Among 9 films that contain mercury, one with an electron affinity of 3.66 eV is sought. The tolerance is 0.04 eV. Calculations run one by one with CP2K and PBE. These calculations start from structures relaxed with PBEsol. Earlier calculations provide the band gap for all candidates. The table gives them.

```
candidate             crystal structure    film  band gap (eV)
Cd3Hg3TeSe2S3(10-10)               P31m  19.3 Å           0.46
BaSrHgAs2(11-20)                   P3m1   6.9 Å           0.99
Hg5TeSe2S2(100)                    Imm2   8.7 Å           0.48
Hg2SeS(010)                          Cm   4.3 Å           1.52
MnHgSeS(11-20)                     P3m1   8.3 Å           0.38
Cd5HgTe3Se3(010)                     Cm  13.4 Å           0.90
HgSe(10-10)                      P3_121   6.1 Å           0.81
Cd4HgSe4S(11-20)                    R3m   4.3 Å           1.91
Hg5Te2Se2S(11-20)                   R3m   8.8 Å           0.79
```

The choice of candidate follows a rule for films that contain mercury. In earlier results, a larger band gap mostly came with a smaller electron affinity.

1. The first candidate is Cd5HgTe3Se3(010). Its electron affinity comes out as 4.38 eV.
2. The value is too high. The search moves to a larger band gap. For Cd4HgSe4S(11-20), with 1.91 eV, the result is 3.69 eV.

The crystal matches the target within the tolerance. No further candidates are needed.